This brief records a search among 9 crystals of space group P2_1/c for a Grüneisen parameter of 0.675 (tolerance 0.030). Each candidate is calculated in turn with VASP 6.6.1 at the PBEsol level.

The bulk modulus of each candidate is known from earlier calculations and is listed below.

```
candidate,bulk modulus (GPa)
HfS2,75.75
OsP4,181.41
HfSe2,58.27
ZrO2,179.31
RuAsS,173.41
CdP4,65.09
TiO2,198.14
FeAsS,164.95
HfO2,202.68
```

The selection is guided by a trend seen in earlier results for crystals of space group P2_1/c: those with a higher bulk modulus tend to have a larger Grüneisen parameter.

For the first candidate, ZrO2, the Grüneisen parameter comes out as 1.067. Being too high, the last result points to a lower bulk modulus. HfS2, with 75.75 GPa, is calculated next and gives 0.666. The result for HfS2, 0.666, is within tolerance, completing the search after two runs.